# How the share of Mg replaced by Ti must be set to reach the wanted linear thermal expansion coefficient at 300 K in MgB2 (P6/mmm)

Which share of Mg replaced by Ti gives MgB2 (P6/mmm) a linear thermal expansion coefficient at 300 K of 6.3 ×10⁻⁶/K, within 0.2 ×10⁻⁶/K? Runs with PBEsol in Quantum ESPRESSO settle this. Only 0, 25, 50, 75 and 100 % may be used as settings for the runs.

We start at 0 % and obtain 8.2 ×10⁻⁶/K.

The first run, at the outermost setting, gave a value that is too high. With that, the search can only move in one direction. Next comes 50 %, with a result of 6.3 ×10⁻⁶/K.

That is close enough to the target, so we stop here.